Among 14 crystals that contain indium, which one comes to a transverse speed of sound of 2.89 km/s, within 0.05 km/s? To find out, PET-MAD-S 1.6 calculations are run in UPET, one crystal at a time.

The table below collects the volume per atom for every candidate, as found in earlier calculations.

| candidate | structure | volume per atom (Å³) |
|---|---|---|
| In2CuBiSe2 | I-4m2 | 28.7 |
| Al3InAs4 | P-43m | 24.2 |
| In2MoB2 | Imm2 | 15.6 |
| GaInS3 | P6_3/mmc | 21.2 |
| Ga2In2Sb3P | Fmm2 | 29.4 |
| LiIn2BiSe2 | I-4m2 | 30.0 |
| In2B3N5 | C2 | 9.3 |
| GaIn3Te4 | Cmmm | 29.1 |
| ScInAg2S4 | P222_1 | 24.4 |
| AlIn4As4P | R3m | 26.7 |
| AlInSbAs | Pmm2 | 28.7 |
| InPd5 | R32 | 15.7 |
| AlGaInAs3 | I4mm | 21.6 |
| In2SbP | P4/mmm | 24.6 |

The choice is guided by a trend seen earlier for crystals that contain indium. Those with a larger volume per atom mostly show a lower transverse speed of sound.

First calculated: Ga2In2Sb3P, giving 2.22 km/s.

Since the value lies below the target, we take Al3InAs4, whose volume per atom is smaller at 24.2 Å³. Its result is 2.88 km/s.

The result is within the tolerance. This is the crystal we were searching for.